## Search over biaxial strain in the (100) plane for a target effective electron mass of BiSbS3 (C2)

The question addressed is at which biaxial strain in the (100) plane the effective electron mass of BiSbS3 (C2) reaches 0.437 mₑ, within 0.006 mₑ. This is answered by PBE calculations in GPAW. Runs are possible at 0, +1.2, +2.4 and +3.6 % and at no other settings.

A first run was made at 0 %, giving 0.539 mₑ. Since the first run, at an extreme setting, gave a value that was too high, the settings on one side only are left. The next run is made with +1.2 %, giving 0.489 mₑ.

According to a straight line through the last two points, the target lies at about +2.4 %. A run at the nearest setting, +2.4 %, yielded 0.451 mₑ. The direction of the last step was correct, but it did not go far enough. At +3.6 %, further on, 0.422 mₑ was obtained. Neither +2.4 % nor +3.6 % gives a result within the tolerance, although the target of 0.437 mₑ lies between their results and no setting exists between them. The setting +2.4 % comes closest, with 0.451 mₑ. A linear estimate puts the target at about +3.0 %.

The table below lists every run described above, in chronological order.

```
strain (%)  electron mass (mₑ)
0                        0.539
1.2                      0.489
2.4                      0.451
3.6                      0.422
```